The task is to find the biaxial strain in the (010) plane that brings the density of LaAuO2 (Pnnm) to 8.307 g/cm³, within 0.005 g/cm³, with CHGNet 0.3.0 calculations in the chgnet package. No settings other than 0, +0.5, +1 and +1.5 % were accessible to the calculations.

At 0 %, the first run yields 8.403 g/cm³. Since stretching a crystal usually lowers its density and the present value is too high, +1 % is the natural next setting. It yields 8.345 g/cm³. A straight line through the last two runs reaches the target at about +1.66 %. The nearest available setting, +1.5 %, gives 8.310 g/cm³. This falls within the tolerance, which concludes the search.